I look among 12 crystals that contain rhodium for one with a density of 9.36 g/cm³ within 0.30 g/cm³, calculating each candidate in turn with MACE-MPA-0 in MACE.

For all candidates, the mean atomic mass is known in advance:

| candidate | mean atomic mass (u) |
|---|---|
| YRh2 (cubic Laves) | 98.2 |
| CoCu2Ag2Rh3 (P1) | 88.8 |
| RhIr2 (CdI2 type) | 162.5 |
| Al5Cu3Rh2 (Cm) | 53.1 |
| LaRhSn (P-62m) | 120.2 |
| Al4CuRh (P4/mmm) | 45.7 |
| Cu6PdRhN2 (P4/mmm) | 61.9 |
| PtRhO4 (Cmmm) | 60.3 |
| Cu2PtRh (I-4m2) | 106.3 |
| AlRh2 (I4/mmm) | 77.6 |
| CaMgRh4O8 (F-43m) | 43.1 |
| Al4Pt3Rh (R3) | 99.5 |

Among crystals that contain rhodium, those with a higher mean atomic mass have mostly shown a higher density in earlier results. I relied on this when selecting candidates. For Al5Cu3Rh2, the first candidate, I get 6.11 g/cm³. That is too low, so I take a crystal with a higher mean atomic mass next: CoCu2Ag2Rh3, with 88.8 u. It gives 10.31 g/cm³. A straight line through the last two results puts the target at a mean atomic mass of about 80.7 u. Of the remaining candidates, AlRh2 comes nearest (77.6 u), and it gives 9.28 g/cm³. With this result, the search is complete. This is the crystal I was after.